We determine, through calculations with PBE+D3(BJ) in VASP, the biaxial strain in the (001) plane at which the band gap of MgSn5O6 (P4mm) equals 0.25 eV within 0.02 eV. Runs were possible at -1.5, -0.75, 0, +0.75 and +1.5 % and at no other settings, which limits the question to these points.

The first run, at 0 %, gives 0.47 eV. The value is too high. Because one run cannot indicate the direction, a second one at -1.5 % is needed, and it gives 0.25 eV. The value is therefore acceptable, and the search concludes after two runs in total.